Sought is a crystal among 9 crystals of space group Cm whose volume per atom lies within 0.50 Å³ of 26.38 Å³. Calculations use SevenNet-0 in SevenNet 0.13.0, one candidate after another.

The table gives the known mean atomic mass of the candidates:

| candidate | mean atomic mass (u) |
|---|---|
| Sc5InO9 | 32.24 |
| SiGeSnC3 | 42.58 |
| Mg3HgS4 | 50.22 |
| Al3Ga4InN8 | 36.67 |
| Al5Cu4Ag | 49.70 |
| Ge2TeS | 76.23 |
| Zn3Be3Se2S4 | 42.45 |
| AlIn2N3 | 49.77 |
| HfGeSn2O8 | 51.38 |

To choose the next candidate, use the trend seen earlier for crystals of space group Cm: those with a higher mean atomic mass mostly have a larger volume per atom. First comes Mg3HgS4. Its volume per atom is 24.07 Å³. The result lies below the target, so HfGeSn2O8, whose mean atomic mass is higher at 51.38 u, is tried. It gives 13.40 Å³. Against the rule of thumb, HfGeSn2O8 moved the value away from the target. The mean atomic mass alone does not decide, and the search goes on. To bring the value up, Ge2TeS is taken next, since its mean atomic mass is higher (76.23 u). The result is 26.13 Å³. Match found. The search is complete after three runs.